Si3Ge (Imm2): adjusting biaxial strain in the (010) plane to reach a set mean nearest-neighbour distance

Goal: a mean nearest-neighbour distance of 2.3751 Å (within 0.0006 Å) for Si3Ge (Imm2), reached by changing the biaxial strain in the (010) plane. Calculations were done with Tersoff in LAMMPS. The possible settings were 0, +0.5, +1 and +1.5 %, and runs were restricted to these.

Starting at +0.5 %, we obtained 2.3671 Å. Because stretching a crystal usually moves its atoms apart and the last result was too low, the next setting followed directly: +1 %. Its run gave 2.3718 Å.

From a linear estimate through the last two runs, the target lay at about +1.35 %. We ran the nearest available setting, +1.5 %, and got 2.3750 Å. It lay within the tolerance, and the search stopped there.